## Tuning the Young's modulus of NaCl (rock salt) by share of Cl replaced by H

Calculations with PBEsol in VASP are used to find the share of Cl replaced by H that brings the Young's modulus of NaCl (rock salt) to 42.2 GPa, within 0.5 GPa. Calculations can be done at 0, 25, 50, 75 and 100 % and at no other setting.

The first run, at 100 %, gives 47.8 GPa. A value that is too high at the outermost setting leaves a single direction open. The search therefore continues with 75 % and obtains 42.2 GPa. The result lies close enough to 42.2 GPa, so the search stops after two runs.